Out of 12 crystals that contain indium, which one has a formation energy of -0.411 eV/atom within 0.060 eV/atom? Candidates are calculated one at a time with r2SCAN+D3(BJ)-ATM in the unnamed code to answer this. Earlier calculations already give the volume per atom for every candidate, as listed here:

| candidate | structure | volume per atom (Å³) |
|---|---|---|
| AlGaIn4As6 | Cm | 26.1 |
| AlInCdO4 | R3m | 12.1 |
| YScInN3 | Imm2 | 12.8 |
| AlGaInP3 | P3m1 | 21.9 |
| GaIn3Se4 | Cm | 28.5 |
| ScInN2 | P3m1 | 14.8 |
| GaInCu2O4 | C2/m | 12.2 |
| Al3InBAs5 | R3m | 21.9 |
| InHO | Fddd | 11.8 |
| AlGaIn2Sb3As | Cm | 30.0 |
| Al5GaIn2As8 | I-4m2 | 23.9 |
| Sc4InN5 | I4/m | 11.5 |

In earlier results for crystals that contain indium, those with a larger volume per atom have mostly had a higher formation energy as well, and this guides the choice here.

Starting with Al5GaIn2As8, the calculation gives -0.517 eV/atom. The result is too low, so a crystal whose volume per atom is larger comes next. That is AlGaIn4As6 (26.1 Å³), which gives -0.417 eV/atom. This is the one we were after, which ends the search after two runs.